Finding the thickness of a film with (110) faces that gives Ti (fcc) the mean nearest-neighbour distance I want

To find the thickness of a film with (110) faces at which Ti (fcc) has a mean nearest-neighbour distance of 2.695 Å (within 0.006 Å), I ran a series of PBEsol calculations with Quantum ESPRESSO 7.5. Only 5.7, 11.5, 17.2 and 22.9 Å are available as settings for the runs.

The search begins at 22.9 Å, which gives 2.819 Å. The first run used the setting at the very end of the range, and its result was too high, so the search continued with the settings on the only side left, beginning with 11.5 Å. It gave 2.783 Å.

The direction was right, but the step was too small. Going further, to 5.7 Å, yields 2.695 Å. The result is within the tolerance, which ends the search after three runs.